Finding the biaxial strain in the (0001) plane at which TaN (WC type) reaches a set density

At which biaxial strain in the (0001) plane does the density of TaN (WC type) come to 14.88 g/cm³? The tolerance is 0.05 g/cm³. Runs are done with MACE-MPA-0 in MACE 0.3.16. The available settings are -2.4, -1.2, 0, +1.2 and +2.4 %. No others can be run.

First setting −1.2 %. The value comes out as 15.15 g/cm³. The result is too high. From physics, stretching a crystal usually lowers its density. That points to +1.2 % as the next setting. +1.2 % gives 14.66 g/cm³. A straight line through the last two runs reaches the target at about +0.1 %. The nearest available setting is 0 %. It gives 14.91 g/cm³. The value is within the tolerance. The target was 14.88 g/cm³. Runs made: three runs.